Here is our question. At which strain along [010] under uniaxial stress does the mean nearest-neighbour distance of Y4BiAsO4 (C2/m) reach 2.4168 Å, within 0.0006 Å? We answer it with PBEsol calculations in VASP 6.6.1. Keep in mind that only a few settings are available. They are -4.5, -3, -1.5 and 0 %.

Our starting point is 0 %. There the calculation gives 2.4280 Å. The current value is too high. Here the physics helps, since stretching a crystal usually moves its atoms apart. The next setting is therefore -3 %. It gives 2.4241 Å. The result got closer to the target. It still has not reached it. We go on to -4.5 % and get 2.4166 Å. This result is within the tolerance. No more runs are needed. The runs also allow an interpolation. It puts the setting for exactly 2.4168 Å at about -4.46 %.

Every run we made so far appears in the table below. The runs are listed from first to last.

\begin{tabular}{lr}
\hline
strain (\%) & mean nearest-neighbour distance (Å) \\
\hline
0 & 2.4280 \\
-3 & 2.4241 \\
-4.5 & 2.4166 \\
\hline
\end{tabular}